Reaching a target band gap in Si (diamond) by adjusting the thickness of a hydrogen-capped film with (001) faces

This section asks what thickness of a hydrogen-capped film with (001) faces brings the band gap of Si (diamond) to 1.836 eV. A tolerance of 0.030 eV applies, and the calculations use LDA in SIESTA. The accessible settings are limited to 5.4, 6.8, 8.2 and 9.5 Å.

The search begins at 9.5 Å, which yields 1.164 eV. The first run used an extreme setting, and its value was too low. Only settings on one side therefore remain. The next run uses 6.8 Å. It gives 1.530 eV. The last change brought the value closer without reaching the target. A further step to 5.4 Å gives 1.827 eV. The target of 1.836 eV is thus met within the tolerance. The search ends after three runs.